This section searches 8 crystals of space group I4mm for one with a maximum zone-centre phonon frequency without LO shift of 682 cm⁻¹ to within 20 cm⁻¹, calculating the maximum zone-centre phonon frequency without LO shift of each candidate in turn with PET-OMAD-S in UPET.

Values of the volume per atom from earlier calculations are given for each candidate in the table below.

| candidate | volume per atom (Å³) |
|---|---|
| Cd4PbSe2S3 | 22.15 |
| AlCu2Ag2 | 14.11 |
| TaNbWC3 | 10.75 |
| YScBN3 | 11.64 |
| HgSnPb3S5 | 24.36 |
| ZnSnPb3S5 | 23.90 |
| Ti2NbCN2 | 9.95 |
| CdSnPb3S5 | 24.29 |

In earlier results for crystals of space group I4mm, volume per atom and maximum zone-centre phonon frequency without LO shift mostly move in opposite directions, with a larger volume per atom corresponding to a lower maximum zone-centre phonon frequency without LO shift. Candidates are chosen accordingly. The first candidate is ZnSnPb3S5. Its maximum zone-centre phonon frequency without LO shift comes out as 320 cm⁻¹. Too low. Moving to a smaller volume per atom, AlCu2Ag2 (14.11 Å³) is calculated next and gives 279 cm⁻¹. With AlCu2Ag2 the result moved away from the target. The dependence on volume per atom is only approximate, and further candidates are tried. Since the result falls short of the target, the search turns to Ti2NbCN2, whose volume per atom is smaller, at 9.95 Å³. Its result is 692 cm⁻¹. This meets the target within the tolerance, and the search among the crystals ends here.